## Search over share of Cd replaced by Mg for a target bulk modulus of ZnCdO2 (P3m1)

Calculations with MACE-MPA-0 in MACE are used to find the share of Cd replaced by Mg at which the bulk modulus of ZnCdO2 (P3m1) comes to 105.8 GPa, within 0.2 GPa. For this question, results can be obtained at 0, 33.3, 66.7 and 100 % only.

A first run was made at 33.3 %, giving 106.3 GPa.

A second run at 66.7 % was needed, because the value was too high and one run alone gives no direction. It yielded 112.1 GPa.

Since the last step moved away from the target, a run on the other side, at 0 %, was made and gave 105.8 GPa.

The value is accepted, since it falls within the tolerance of the target. The search ends after three runs.

The runs reported so far are collected in the following table, in the order in which they were made.

```
share replaced (%)  bulk modulus (GPa)
33.3                             106.3
66.7                             112.1
0                                105.8
```